The question here is which share of Bi replaced by Y brings the volume per atom of BiCl3 (ReO3 type) to 36.9 Å³, within 0.2 Å³. I ran r2SCAN in VASP to find it. The available runs cover 0, 25, 50, 75 and 100 % and nothing in between.

The run at 75 % comes out at 37.2 Å³.

Since the result is too high and one point gives no direction, I add a run at 100 %. It gives 36.4 Å³.

This search has no successful setting. Between the neighbouring settings 75 % and 100 % the result passes the target of 36.9 Å³, but neither run lands within the tolerance. I record 75 %, at 37.2 Å³, as the closest. A straight line between the two results crosses the target at about 84 %.